Runs with PET-OMAD-S in UPET 0.3.1 are used to find a crystal with a longitudinal speed of sound of 5.6 km/s, within 0.1 km/s. There are 9 crystals that contain cobalt to choose from, and they are calculated one at a time.

Each candidate appears below with its known mean atomic mass.

```json
[
  {"candidate": "TiCoSi", "structure": "Pnma", "mean atomic mass (u)": 44.96},
  {"candidate": "CoGe", "structure": "P2_13", "mean atomic mass (u)": 65.78},
  {"candidate": "Co2RuSi3", "structure": "P4/mmm", "mean atomic mass (u)": 50.53},
  {"candidate": "Al4Co3Os", "structure": "Im-3m", "mean atomic mass (u)": 59.37},
  {"candidate": "AlCo2CuO4", "structure": "C2/m", "mean atomic mass (u)": 34.05},
  {"candidate": "Co3PdSi4", "structure": "R3", "mean atomic mass (u)": 49.44},
  {"candidate": "Na2LiCo3O6", "structure": "C2/m", "mean atomic mass (u)": 27.14},
  {"candidate": "CoNiSi4", "structure": "P4/mmm", "mean atomic mass (u)": 38.33},
  {"candidate": "YCo2Si2", "structure": "I4/mmm", "mean atomic mass (u)": 52.59}
]
```

Among crystals that contain cobalt, a higher mean atomic mass mostly goes with a lower longitudinal speed of sound. The search uses this to pick candidates.

Candidate 1 is Co2RuSi3, with a longitudinal speed of sound of 6.9 km/s. The value is above the target. The next candidate should have a higher mean atomic mass. Al4Co3Os has 59.37 u, and it gives 6.6 km/s. The result is too high. So the search turns to a higher mean atomic mass. The choice is CoGe, at 65.78 u. Its result is 5.6 km/s. This is within the tolerance. This crystal is the one sought.